Here it is shown how one of 10 crystals of space group I4_1/a can be found with a bulk modulus within 4.0 GPa of 29.2 GPa. Each calculation is made with PBEsol in VASP and covers a single candidate.

The formation energy of each candidate is known from earlier calculations and is listed in the following table.

```
candidate  formation energy (eV/atom)
Li4PH                           -0.53
ZrHfO4                          -3.59
CaMoO4                          -2.63
WPbO4                           -1.95
CaSeO4                          -1.74
BiAsO4                          -1.39
MoPbO4                          -1.89
NaReO4                          -1.78
BiVO4                           -2.05
CaMoSe4                         -0.64
```

For crystals of space group I4_1/a, the formation energy and the bulk modulus have mostly moved in opposite directions in earlier results: a higher formation energy went with a lower bulk modulus. The next candidate is chosen on this basis.

To begin with, the bulk modulus of CaSeO4 is calculated. It is 85.3 GPa.

The value is too high. The next candidate is therefore Li4PH, whose formation energy of -0.53 eV/atom is higher, and 31.0 GPa is found for it.

With this crystal the target is reached, so no further candidates need to be calculated.